## The elastic constant C12 of crystals that contain zirconium and the choice of a candidate

Calculations with SevenNet-l3i5+D3(BJ) in SevenNet are made for one candidate after another, to find which of 12 crystals that contain zirconium has an elastic constant C12 of 77.1 GPa within 6.0 GPa. The mean nearest-neighbour distance of every candidate is known from previous calculations and is tabulated as follows.

```
candidate           mean nearest-neighbour distance (Å)
Zr2SeS3 (P3m1)                                   2.5853
ZrHfSiGeO8 (I-4)                                 1.7942
Ba2ZrSnO6 (P4/mmm)                               2.2591
ZrS2 (CdI2 type)                                 2.5646
BaZrO3 (I4/mcm)                                  2.2705
ScZrTiTaO8 (I-4)                                 1.9758
ZrZnO3 (R3c)                                     2.0209
ZrGeO4 (I4_1/amd)                                1.8227
ZrTiS4 (P-3m1)                                   2.4911
ZrPbBr6 (P312)                                   2.6982
CeZrS2O2 (R3m)                                   2.3626
ZrHfGe2O8 (I-4)                                  1.8462
```

Among crystals that contain zirconium, a larger mean nearest-neighbour distance has in earlier results mostly gone with a lower elastic constant C12. The search makes use of this.

The search begins with ZrZnO3. Its elastic constant C12 is calculated as 136.6 GPa. This is too high, so a crystal with a larger mean nearest-neighbour distance is taken next: CeZrS2O2, whose mean nearest-neighbour distance is 2.3626 Å. It gives 33.1 GPa. The last two results, joined by a straight line, point to a mean nearest-neighbour distance near 2.2173 Å. The closest remaining candidate, Ba2ZrSnO6 (2.2591 Å), gives 78.1 GPa. This crystal fulfils the requirement. No further candidates are examined.